**A search among crystals that contain antimony for a given effective hole mass**

This search goes through 14 crystals that contain antimony to find one with an effective hole mass of 0.76 mₑ within 0.04 mₑ. The calculations use PBE+D3(BJ) in CP2K 2026.2, one crystal at a time.

For each candidate, the band gap is already known from previous calculations. The values are:

\begin{tabular}{lr}
\hline
candidate & band gap (eV) \\
\hline
LiSbO2 (R-3m) & 0.62 \\
Ca2Sb2Te5 (P-3m1) & 0.41 \\
Al3Ga3SbAs5 (Cm) & 0.53 \\
Al2SbP (R3m) & 0.41 \\
Ca4Sb2O (I4/mmm) & 0.82 \\
Al2SbP (P-4m2) & 0.63 \\
Al3GaSbAs3 (Ima2) & 0.51 \\
BiSbTe2S (R3m) & 0.34 \\
GaAlSb2 (Cm) & 0.32 \\
Sb2TeSI2 (Pmn2\_1) & 0.92 \\
NaSbTe2 (R-3m) & 0.71 \\
Al4SbAs2P (Pm) & 0.74 \\
Sb2SeSI2 (P2\_1/m) & 1.35 \\
Ca4SbPO (I4mm) & 1.14 \\
\hline
\end{tabular}

For crystals that contain antimony, previous results indicate that the effective hole mass is mostly larger where the band gap is larger. This trend is used to choose candidates.

1. We start with Al3GaSbAs3, which gives 0.19 mₑ.
2. This is too low, so a crystal with a larger band gap is next: Sb2TeSI2, whose band gap is 0.92 eV. It gives 0.74 mₑ.

It matches the target of 0.76 mₑ within the tolerance, and the search stops after two runs.